# MnB (Cmcm): biaxial strain in the (001) plane required for a target net spin moment per atom

Calculations with r2SCAN in VASP 6.6.1 serve to find the biaxial strain in the (001) plane at which the net spin moment per atom of MnB (Cmcm) equals 1.145 μB within 0.005 μB. Calculations are available only at 0, +1, +2 and +3 %.

A first calculation at +1 % gives 1.076 μB. This is too low, and a single run does not show which way to go, so a second run is made at 0 %. It gives 1.048 μB.

Drawn through the last two runs, a straight line meets the target at about +3.5 %. The next run is at +3 %, the nearest setting, and gives 1.148 μB. This is close enough to the target, and three runs suffice.